## Ba2ZrTiO6 (P4/mmm): the pressure needed for a wanted change in volume per atom

At which pressure does the change in volume per atom of Ba2ZrTiO6 (P4/mmm) reach -2.04 %, within 0.30 %? I answer this with r2SCAN+SOC calculations in the unnamed plane-wave code. Available settings: 4, 8, 12 and 16 GPa. Calculations at other settings are not possible.

My first run is at 8 GPa. It gives -4.16 %. The value is below the target. To find the direction, I run a second point at 16 GPa, which gives -7.56 %. A straight line through the last two runs reaches the target at about 3.0 GPa. The nearest available setting is 4 GPa, which gives -2.20 %. This result lies within the tolerance of the target, and I stop after three runs.